### Films with (010) faces: a search by net spin moment per atom

Goal: a net spin moment per atom of 1.350 μB, within 0.030 μB. Candidates: 11 films with (010) faces. Method: PBEsol in VASP, one candidate per run. Earlier calculations provide the density of states near the Fermi level. The table shows it for each candidate.

| candidate | crystal structure | film | DOS within 0.2 eV of the Fermi level (states/eV per atom) |
|---|---|---|---|
| Co2Ni3Si5(010) | – | 8 Å, Co at the surface | 0.51 |
| Ni3Pd(010) | P2_1/m | 7.2 Å | 1.72 |
| Mn2GaB(010) | Pmn2_1 | 19.4 Å | 0.62 |
| CrFeB2(010) | Pmc2_1 | 12.2 Å | 0.71 |
| TaCrO4(010) | Cmmm | 9.8 Å | 0.17 |
| AlFeCo2(010) | – | 8 Å, Al at the surface | 0.95 |
| Mn3As2(010) | C2/m | 6.9 Å | 0.79 |
| Fe5CoNi2(010) | Cmm2 | 3.8 Å | 1.18 |
| Mn2CoNiP2(010) | P2_1/m | 5.1 Å | 0.72 |
| Mn2CrFeAs4(010) | – | 12 Å, Fe at the surface | 0.72 |
| CrSb2(010) | Pnnm | 16.9 Å | 0.75 |

We choose by density of states near the Fermi level. For films with (010) faces, a higher density of states near the Fermi level has mostly gone with a larger net spin moment per atom.

1. We begin with Fe5CoNi2(010) and get 2.075 μB.
2. The result is above the target. We pick a crystal with a lower density of states near the Fermi level. This is Mn2GaB(010), at 0.62 states/eV per atom. It gives 1.008 μB.
3. Linear estimate for the density of states near the Fermi level: about 0.80 states/eV per atom. Nearest remaining candidate: Mn3As2(010), with 0.79 states/eV per atom. Result: 1.335 μB.

This crystal matches the target. The search ends.